## Search over strain along [111] under uniaxial stress for a target density in C (diamond)

This entry records the search for the strain along [111] under uniaxial stress at which the density of C (diamond) reaches 3.602 g/cm³, within 0.008 g/cm³. Each run is an LCBOP calculation performed in LAMMPS. Calculations are available only at the following settings: -2.4, -1.2, 0, +1.2 and +2.4 %.

The initial setting is 0 %, and the corresponding result is 3.521 g/cm³. So far the result is too low. It is known that stretching a crystal usually lowers its density. The search therefore moves to -1.2 %, which yields 3.561 g/cm³. The straight line defined by the last two runs meets the target at approximately -2.4 %. The next run is therefore made at -2.4 %, the nearest available setting, giving 3.604 g/cm³. The deviation from the target is within the tolerance, and the search stops here.